Target: a transverse strain of -0.362 % for BaSrTa2O6 (P4/mmm), within 0.040 %. The strain along [100] under uniaxial stress is varied in PBEsol runs with VASP 6.6.1. The only available settings are -1.6, -0.8, +0.8 and +1.6 %.

A first run at +0.8 % yields -0.191 %.

The current result is too high. This points to +1.6 %, because a crystal that is stretched in one direction usually shrinks across it, and the run at +1.6 % gives -0.372 %. That is close enough to the target of -0.362 %, and the search stops after two runs.